Which of these 12 crystals that contain niobium has a density of 5.9 g/cm³, within 0.2 g/cm³? We calculate the density one candidate at a time with PBEsol in GPAW 26.7.0.

Below is the mean atomic mass for every candidate, known before the search starts.

```json
[
  {"candidate": "Ba3SrNb2O9 (P6_3/mmc)", "mean atomic mass (u)": 55},
  {"candidate": "Nb6AlPb (Pm-3)", "mean atomic mass (u)": 99},
  {"candidate": "Na2TaNbO6 (R3)", "mean atomic mass (u)": 42},
  {"candidate": "NbW3O8 (Cmmm)", "mean atomic mass (u)": 64},
  {"candidate": "NbW3Si3Ge (Pmm2)", "mean atomic mass (u)": 100},
  {"candidate": "NbVCN (P-6m2)", "mean atomic mass (u)": 42},
  {"candidate": "ZrHf2NbN4 (I-4m2)", "mean atomic mass (u)": 75},
  {"candidate": "NbC (rock salt)", "mean atomic mass (u)": 52},
  {"candidate": "Nb4ZnAl6Ag2Si3 (Pmm2)", "mean atomic mass (u)": 56},
  {"candidate": "Ta2NbWGe8 (Pmmm)", "mean atomic mass (u)": 102},
  {"candidate": "NbRuO4 (Cmmm)", "mean atomic mass (u)": 43},
  {"candidate": "TaNbW6Si6Ge2 (Fmm2)", "mean atomic mass (u)": 106}
]
```

Among crystals that contain niobium, a higher mean atomic mass has mostly gone with a higher density in earlier results, so that is our guide here.

1. We began with NbW3O8, whose density comes out at 9.6 g/cm³.
2. That is too high, so we moved to a crystal with a lower mean atomic mass: Na2TaNbO6, at 42 u. It gives 5.8 g/cm³.

With that, we have found the crystal we wanted, and no further candidates need checking.